We seek the biaxial strain in the (11-20) plane at which In3BiO6 (R3) has a mean nearest-neighbour distance of 2.175 Å, to within 0.001 Å. The answer comes from MACE-MPA-0 calculations run in MACE 0.3.16. Calculations are available only at -1.2, 0, +1.2 and +2.4 %.

The search begins at +1.2 %, which yields 2.188 Å. So far the value is too high. The relevant fact is that stretching a crystal usually moves its atoms apart. Accordingly, -1.2 % is tried next. Its result is 2.175 Å. With this value the target is reached within the tolerance. The search is complete.